The goal is to find which of 10 crystals that contain europium has a maximum atomic spin moment of 6.69 μB, within 0.01 μB. The maximum atomic spin moment is calculated with PBE+U in VASP 6.6.1, one candidate at a time. Earlier calculations provide the volume per atom of all candidates. These values are listed below.

```
candidate	volume per atom (Å³)
SrEu2WO6 (I4/m)	15.35
EuAl4Rh (Pmma)	19.33
Eu2MnGe2O7 (P-42_1m)	15.82
Eu3GaSn2Sb (Cmce)	34.01
Ca4EuZn5Ge5 (P3m1)	22.90
EuTa2Nb4O16 (Amm2)	13.39
Eu4I6O (P6_3mc)	35.81
Na10EuSn12 (I-43m)	31.61
Eu2Cu2PtSi5 (Ibam)	17.46
EuCo3Si2 (Imma)	14.20
```

We use a trend to guide the search. For crystals that contain europium, earlier results link a larger volume per atom to a larger maximum atomic spin moment in most cases.

1. The search begins with Eu2MnGe2O7. Its maximum atomic spin moment is 6.74 μB.
2. The last result is above the target. So I looked for a smaller volume per atom. EuTa2Nb4O16 has a volume per atom of 13.39 Å³ and gives 6.69 μB.

This crystal meets the target. No further candidates need to be checked.